Among 12 crystals that contain aluminium, the one with a Young's modulus of 122.0 GPa, within 5.0 GPa, is sought. The Young's modulus is calculated for one candidate at a time with PET-MAD-S 1.6 in UPET 0.3.1. Values of mean nearest-neighbour distance from earlier calculations are given below for all candidates.

| candidate | mean nearest-neighbour distance (Å) |
|---|---|
| Al6Sb5As (Cm) | 2.6087 |
| Al2GaSbAs2 (P3m1) | 2.4926 |
| Al6Sb2AsP3 (C2) | 2.4513 |
| Al3In2Sb2P3 (Cm) | 2.4778 |
| Li2AlRh (F-43m) | 2.5795 |
| Al2Ga3InAsN5 (P3) | 1.9900 |
| Al2GaAs3 (I-4m2) | 2.4562 |
| Li2AlAg (Heusler) | 2.7098 |
| Al2Ga2SbAs3 (Amm2) | 2.4860 |
| Al5GaAs6 (P31m) | 2.4572 |
| Al4PN3 (P3m1) | 1.9431 |
| Al2In4As3N3 (Cm) | 2.1716 |

The choice of the next candidate was guided by earlier results for crystals that contain aluminium, according to which the Young's modulus mostly falls as the mean nearest-neighbour distance rises.

Starting with Al2Ga3InAsN5, a value of 219.1 GPa is obtained. A crystal with a larger mean nearest-neighbour distance is required because the result lies above the target. Al6Sb2AsP3, with a mean nearest-neighbour distance of 2.4513 Å, is calculated next and gives 95.3 GPa. With the result below the target, Al2In4As3N3 is selected next for its smaller mean nearest-neighbour distance of 2.1716 Å. This yields 99.1 GPa. A mean nearest-neighbour distance between 1.9900 Å and 2.1716 Å is indicated by the search rule together with the results obtained so far. Since no untried candidate has a mean nearest-neighbour distance within these bounds, no further calculations were carried out. The closest result, 99.1 GPa, was obtained for Al2In4As3N3.